Finding the biaxial strain in the (111) plane that gives Hf3GeO8 (P-43m) a chosen band gap

The goal here is to find the biaxial strain in the (111) plane at which Hf3GeO8 (P-43m) has a band gap of 6.249 eV, within 0.007 eV. We answer this with HSE06@PBE, using GPAW 26.7.0. Note the two steps: the structures were relaxed with PBE, and the properties were calculated afterwards with a different method. The runs can only be made at the following settings: -2, -1, 0, +1 and +2 %.

A first calculation at 0 % yields 6.219 eV. This is too low, and a single run does not show which way to go. So a second run is made at -2 %. It gives 6.270 eV.

A linear estimate from the last two runs puts the target near -1.2 %. The nearest setting we can use is -1 %. It gives 6.245 eV. Since this is close enough to 6.249 eV, the search is complete.